Finding the biaxial strain in the (001) plane that gives AlPS4 (P-42c) a chosen mean nearest-neighbour distance

The target is a mean nearest-neighbour distance of 2.111 Å for AlPS4 (P-42c), within 0.001 Å, and the variable to adjust is the biaxial strain in the (001) plane. Each run was a calculation with PBE+D3(BJ) in ABINIT. Only a fixed set of settings was available for the calculations, namely 0, +1, +2 and +3 %, so the answer has to be one of these.

I started at +1 %, which gives 2.107 Å. It is known that stretching a crystal usually moves its atoms apart. As the result up to this point was too low, this pointed towards +3 %, which gave 2.114 Å.

A straight line through the last two runs reaches the target at about +2.1 %. The nearest available setting is +2 %, which gives 2.111 Å. The result is within the tolerance of the target, so the search finished after three runs.